The density of Zr3CrN4 (R-3m) as a function of the strain along [0001] under uniaxial stress

We seek the strain along [0001] under uniaxial stress at which Zr3CrN4 (R-3m) attains a density of 7.22 g/cm³, within 0.01 g/cm³, using PBEsol calculations in VASP. Calculations are, however, available only at 0, +1.5, +3 and +4.5 %, so the answer must be drawn from these settings alone.

The calculation at 0 % returns 7.26 g/cm³. It is known that stretching a crystal usually lowers its density. As the result obtained so far is too high, the search moves accordingly to +3 %, where the value is 7.17 g/cm³. On a linear estimate, the target should be met at approximately +1.3 %. The closest setting on offer is +1.5 %, and there the result is 7.22 g/cm³. This falls within the tolerance, and the search concludes after three runs.